For 10 films that contain arsenic, the electron affinity is calculated with PBE in VASP 6.6.1, candidate by candidate, until one reaches 3.95 eV within 0.04 eV.

The table below collects the band gap of all candidates, as obtained in earlier calculations.

\begin{tabular}{lrrr}
\hline
candidate & crystal structure & film & band gap (eV) \\
\hline
Ga2In2AsP3(11-20) & R3m & 4.1 Å & 1.8 \\
In2AsP(110) & – & 9 Å, P at the surface & 0.8 \\
GaInAsP(11-20) & P3m1 & 8.3 Å & 1.4 \\
Al4GaSb2As3(11-20) & R3m & 4.2 Å & 1.6 \\
Al4SbAs2P(11-20) & P3m1 & 6.1 Å & 0.7 \\
LiBeAs(100) & P4/nmm & 11.3 Å & 1.2 \\
In5SbAs2P2(100) & Imm2 & 8.7 Å & 0.9 \\
Al3AsN2(100) & – & 10 Å, As at the surface & 1.3 \\
AlGaInAs3(010) & Imm2 & 6.2 Å & 0.3 \\
Ga3As2P(100) & Imm2 & 8.0 Å & 1.1 \\
\hline
\end{tabular}

Earlier results for films that contain arsenic show that those with a larger band gap mostly have a smaller electron affinity. The search uses this to choose the next candidate.

1. The search starts with In2AsP(110), which gives 4.29 eV.
2. With the value too high, Ga3As2P(100) follows, with a larger band gap of 1.1 eV. It yields 3.94 eV.

The value meets the target 3.95 eV within the tolerance, so this crystal is the result of the search.